This section seeks the share of Ti replaced by V at which TiO2 (I4_1/amd) attains a lattice parameter a of 3.7729 Å, to within 0.0020 Å, using PBEsol as implemented in VASP. Calculations are available only at 0, 25, 50, 75 and 100 %, so the answer can be given only in terms of these settings.

A first calculation at 50 % gives a value of 3.7443 Å. Since the result is too low and the direction of change is not yet known, a second run is carried out at 100 %, which yields 3.7357 Å. The change took the result further from the target, so the next calculation is made on the other side, at 25 %, and returns 3.7622 Å. Since the step moved towards the target but did not reach it, the next run goes further in the same direction, to 0 %, and returns 3.7734 Å. This lies within the tolerance of the target, and the search therefore ends here. By interpolation between the runs, a value of exactly 3.7729 Å corresponds to a setting of about 1.1 %.